Among 8 crystals that contain sodium, we look for one whose degree of spin polarisation near the Fermi level equals 37.41 %, within 2.00 %, calculating one candidate after another with PBE in SIESTA. Earlier calculations give the mean nearest-neighbour distance of each candidate, as listed below.

```json
[
  {"candidate": "NaVS2", "structure": "P-3m1", "mean nearest-neighbour distance (Å)": 2.57},
  {"candidate": "NaCrF3", "structure": "Cmcm", "mean nearest-neighbour distance (Å)": 2.15},
  {"candidate": "NaLaRu2O6", "structure": "I-42m", "mean nearest-neighbour distance (Å)": 2.09},
  {"candidate": "NaVS2", "structure": "R-3m", "mean nearest-neighbour distance (Å)": 2.57},
  {"candidate": "NaNiO2", "structure": "P6_3/mmc", "mean nearest-neighbour distance (Å)": 2.02},
  {"candidate": "NaNbCrS4", "structure": "P2/m", "mean nearest-neighbour distance (Å)": 2.49},
  {"candidate": "NaCrWS4", "structure": "P2/m", "mean nearest-neighbour distance (Å)": 2.47},
  {"candidate": "NaVS2", "structure": "R3m", "mean nearest-neighbour distance (Å)": 2.56}
]
```

For crystals that contain sodium, earlier results indicate that the mean nearest-neighbour distance and the degree of spin polarisation near the Fermi level mostly rise together. The search therefore picks candidates by their mean nearest-neighbour distance.

We start with NaLaRu2O6, which gives 21.70 %. This is too low, so the next candidate has a larger mean nearest-neighbour distance: NaCrWS4, at 2.47 Å. It gives 37.79 %. This meets the target of 37.41 %, and the search stops after two runs.